Our target is a lattice parameter a of 3.6638 Å for Zr2TiVSi4 (Pmmm), within 0.0030 Å, and the setting to vary is the pressure. Each run is a PBE calculation in GPAW. The calculations can only be run at a fixed set of settings, however: 0, 2.5, 5 and 7.5 GPa.

Starting at 0 GPa, we obtain 3.7045 Å. At this point the value is too high. It is well established that pressure usually shortens the lattice parameters, so 2.5 GPa is the sensible next step. It gives 3.6837 Å. On a straight line through the last two points, the target falls at about 4.9 GPa. The closest setting we can use is 5 GPa, and it yields 3.6649 Å. That is within the tolerance, so the search stops here.